This workflow searches 13 crystals that contain strontium for a band gap of 2.48 eV, accepting results within 0.10 eV. Each candidate is calculated in turn with PW91 in FLEUR. Structural relaxation was carried out separately, using PBEsol, before the properties were calculated. The table below gives the known mean atomic mass of every candidate.

\begin{tabular}{lrr}
\hline
candidate & structure & mean atomic mass (u) \\
\hline
Ba3SrSi8 & Cmmm & 60.36 \\
BaSrTiSnO6 & I-4 & 48.75 \\
SrPd2Ge2 & I4/mmm & 89.14 \\
SrS & rock salt & 59.84 \\
Sr2TiNbSe6 & P-3m1 & 78.98 \\
Sr2CaPbO & P4/mmm & 87.70 \\
Sr2ScReO6 & Fm-3m & 50.24 \\
SrFePbBi & I4/mmm & 139.91 \\
BaSrZrHfO6 & Pmmm & 59.07 \\
BaSrZr2O6 & Fm-3m & 50.34 \\
SrTiO3 & P4/mbm & 36.70 \\
SrHCl & P6\_3/mmc & 41.36 \\
SrCa3F8 & Pm-3m & 29.99 \\
\hline
\end{tabular}

The search draws on a trend seen in earlier results for crystals that contain strontium, where a higher mean atomic mass mostly comes with a smaller band gap.

First, BaSrTiSnO6 is calculated, giving 3.09 eV. Too high. The next choice is BaSrZrHfO6, whose mean atomic mass of 59.07 u is higher, and it yields 3.50 eV. The result for BaSrZrHfO6 moved away from the target, contrary to the rule of thumb, so the mean atomic mass does not determine the outcome on its own. The search continues. As the value exceeds the target, a crystal with a higher mean atomic mass is chosen next. This is Sr2TiNbSe6, at 78.98 u, and the result is 0.00 eV. A linear estimate from the last two results suggests a mean atomic mass of roughly 64.87 u. The nearest remaining candidate is Ba3SrSi8, at 60.36 u, which yields 0.00 eV. As the value falls short of the target, a crystal with a lower mean atomic mass is chosen next. This is SrS, at 59.84 u, and the result is 2.43 eV. The value is close enough to 2.48 eV, so this is the crystal required.